Using LDA in Quantum ESPRESSO, I calculate the ionisation energy of 10 films that contain oxygen one by one until one comes to 6.3 eV, within 0.1 eV.

Earlier calculations give the mean nearest-neighbour distance for each candidate, as listed here.

```
candidate        crystal structure                     film  mean nearest-neighbour distance (Å)
TiSiO4(010)                   Cmmm                   12.5 Å                                 1.79
Li2HfO3(100)                  C2/m                   18.7 Å                                 1.97
RbScO2(11-20)                 R-3m                    6.4 Å                                 2.18
LiNbO3(0001)                   R-3                   18.5 Å                                 1.91
MgGaInO4(11-20)                R3m                    6.6 Å                                 1.93
LiAsO3(11-20)                  R-3                    4.8 Å                                 1.76
TiO2(100)                     C2/m                   11.6 Å                                 1.83
Si4SeO7(110)                     –  12 Å, Se at the surface                                 1.65
ZrTiO4(100)                   P2_1                   14.5 Å                                 1.94
MgCdO2(001)                      –   8 Å, Cd at the surface                                 2.09
```

For films that contain oxygen, a larger mean nearest-neighbour distance has mostly gone with a lower ionisation energy in earlier results, and this guides my choice.

1. The first candidate is MgCdO2(001), and its ionisation energy comes out as 3.2 eV.
2. The result is below the target. I therefore choose LiAsO3(11-20), with a smaller mean nearest-neighbour distance of 1.76 Å, and get 7.8 eV.
3. I draw a straight line through the last two points and read off a mean nearest-neighbour distance of about 1.87 Å. Among those left, LiNbO3(0001) (1.91 Å) is nearest, and I get 7.0 eV.
4. The result is above the target. I therefore choose Li2HfO3(100), with a larger mean nearest-neighbour distance of 1.97 Å, and get 6.3 eV.

This is the crystal I was after, which ends the search.